Screening crystals that contain oxygen for a chosen mean nearest-neighbour distance

Question: which of the 12 crystals that contain oxygen has a mean nearest-neighbour distance of 1.633 Å, within 0.020 Å? I calculate the mean nearest-neighbour distance with rigid-ion Morse in LAMMPS, one candidate at a time.

The mean atomic mass of each candidate, known before the search:

```json
[
  {"candidate": "CaZrO3 (Cmcm)", "mean atomic mass (u)": 35.9},
  {"candidate": "Mg2TiSn3O10 (Cm)", "mean atomic mass (u)": 38.3},
  {"candidate": "Ba2ZnO3 (C2/c)", "mean atomic mass (u)": 64.7},
  {"candidate": "MgCoO2 (P3m1)", "mean atomic mass (u)": 28.8},
  {"candidate": "SrTiFe2O6 (R3)", "mean atomic mass (u)": 34.3},
  {"candidate": "Si3GeO8 (P3)", "mean atomic mass (u)": 23.7},
  {"candidate": "MgZn2O3 (I-4m2)", "mean atomic mass (u)": 33.8},
  {"candidate": "Sc2SiGeO7 (C2/m)", "mean atomic mass (u)": 27.5},
  {"candidate": "MgZnO2 (P-4m2)", "mean atomic mass (u)": 30.4},
  {"candidate": "MgSc2O4 (R3m)", "mean atomic mass (u)": 25.5},
  {"candidate": "TiSi3O8 (P-6m2)", "mean atomic mass (u)": 21.7},
  {"candidate": "MnZn2O3 (Imm2)", "mean atomic mass (u)": 38.9}
]
```

For crystals that contain oxygen, earlier results suggest that the mean nearest-neighbour distance is mostly larger where the mean atomic mass is higher. I pick candidates on that basis. First candidate: MgZn2O3. Its mean nearest-neighbour distance comes out as 1.968 Å. That is above the target. I move to a lower mean atomic mass and take TiSi3O8 (21.7 u), which gives 1.619 Å. That is the one. I stop here.